A search was made for the share of In replaced by Al at which the mean nearest-neighbour distance of In2AsP (Cm) equals 2.3996 Å to within 0.0030 Å, using r2SCAN as implemented in VASP 6.6.1. Calculations are available only at 0, 16.7, 66.7, 83.3 and 100 %, so the search is confined to these settings.

The search begins at 100 %, where the value is 2.3914 Å.

With the first run placed at one end of the range of settings and its result too low, the remaining candidates all lay on one side, and the following run, at 66.7 %, gave 2.4298 Å.

The target lies between the results at 66.7 % and 100 %, so the next calculation is made at 83.3 %, between them. It gives 2.4041 Å.

The search ended without a suitable setting. The target of 2.3996 Å lies between the results for the neighbouring settings 83.3 % and 100 %, but neither comes within the tolerance. The closer of the two is 83.3 %, with 2.4041 Å, and a straight line between the two results reaches the target at about 89 %.

The following table gathers all of the runs described above, arranged in the order in which they were made.

| share replaced (%) | mean nearest-neighbour distance (Å) |
|---|---|
| 100 | 2.3914 |
| 66.7 | 2.4298 |
| 83.3 | 2.4041 |